The question was at which share of Se replaced by S the lattice parameter a of Bi2Te2Se (single layer) reached 4.236 Å, within 0.003 Å. We answered it with PBEsol calculations in GPAW. The answer had to come from runs at 0, 33.3, 66.7 and 100 %. Those were the only settings allowed.

The search began at 33.3 %, which gave 4.242 Å.

The value lay above the target. One run could not tell us which way to move. At 66.7 %, we got 4.227 Å. Results for the neighbouring settings 33.3 % and 66.7 % bracketed the target of 4.236 Å. Neither was close enough. The best was 33.3 %, with 4.242 Å. A straight line between the two results hit the target at about 47 %. No setting was found.